Here the question is which of 9 crystals of four elements reaches an effective electron mass of 0.13 mₑ, give or take 0.02 mₑ. The effective electron mass is computed for one candidate at a time, with SCAN in VASP 6.6.1. All calculations start from structures previously relaxed with LDA.

The following table collects the band gap of the candidates, as obtained in earlier calculations.

| candidate | band gap (eV) |
|---|---|
| Cs2TlBiF6 (Fm-3m) | 2.82 |
| KLaHf2O6 (P4/mmm) | 4.04 |
| Cs2AgBiF6 (Fm-3m) | 2.88 |
| Zr2GeSnO8 (Immm) | 2.49 |
| RbPbI2Br (Pmmm) | 2.22 |
| Cd3HgTe2Se2 (Pmm2) | 0.35 |
| La2AlGaO6 (C2/m) | 4.49 |
| ScGaIn4N6 (P3m1) | 0.69 |
| AlGaSbAs (P3m1) | 0.67 |

The choice is guided by earlier results for crystals of four elements, in which a larger band gap mostly goes with a larger effective electron mass.

Starting with Zr2GeSnO8, we obtain 0.40 mₑ.

Because the last result is too high, the next choice is ScGaIn4N6, a crystal with a smaller band gap (0.69 eV). It gives 0.13 mₑ.

With this result inside the tolerance, the search stops here, after two runs.